We now use UPET 0.3.1 and PET-OMat-S+D3(BJ) to find out at what biaxial strain in the (100) plane the volume per atom of W2Se3S (Cm) comes to 18.6 Å³, allowing a tolerance of 0.1 Å³. Only the following settings are available for the runs: -3, -1.5, 0, +1.5 and +3 %.

A first run at −1.5 % returns 19.0 Å³.
So far the value is too high. Since stretching a crystal usually gives it more volume, the next setting to try is −3 %, which gives 18.6 Å³.
This is within the tolerance, so the search ends here.